Aim of this series: the volume per atom giving CdTe (zinc blende) a pressure of 1.6 GPa within 0.1 GPa, found from runs with PBE+D4 in VASP. The runs were limited to 32.922, 33.193, 33.41 and 35.267 Å³. No other settings were possible.

The first run, at 35.267 Å³, gave -0.6 GPa. Result too low. Because a smaller volume means a higher pressure, the search moved to 33.193 Å³, which returned 2.0 GPa. The last two results, joined by a straight line, put the target near 33.51 Å³. The next run was at 33.41 Å³, the closest available, and gave 1.7 GPa. The search ended here, since the result was inside the tolerance. Total: three runs.